The minimum direct gap of crystals that contain oxygen: a search for a given value

Which of 9 crystals that contain oxygen has a minimum direct gap of 6.77 eV, within 0.10 eV, is examined here with PBE0@PBE in GPAW, the minimum direct gap being calculated for one candidate at a time. Prior to these calculations, the structures were relaxed with PBEsol.

For all candidates the mean atomic mass is available beforehand, as given below.

```
candidate          mean atomic mass (u)
GeC3O8 (C2)                          20
Ba2CdO3 (C2/c)                       73
Hf2SiGeO8 (I-4m2)                    49
ZnCdSn2O6 (R3)                       51
K2MgHfO4 (C2/m)                      43
ZrO2 (Pca2_1)                        41
LaYO3 (P-3m1)                        55
LaTa3O9 (C2/m)                       64
Sr2CaWO6 (Fm-3m)                     50
```

Earlier results for crystals that contain oxygen show that those with a higher mean atomic mass mostly have a smaller minimum direct gap. This trend was used to guide the choice of candidates.

Calculation of K2MgHfO4 as the first candidate yields 6.42 eV. To raise the result, a crystal with a lower mean atomic mass is selected: ZrO2 (41 u). Its calculation yields 6.79 eV. The target of 6.77 eV is reached within the tolerance, and the search was completed after two runs with this crystal.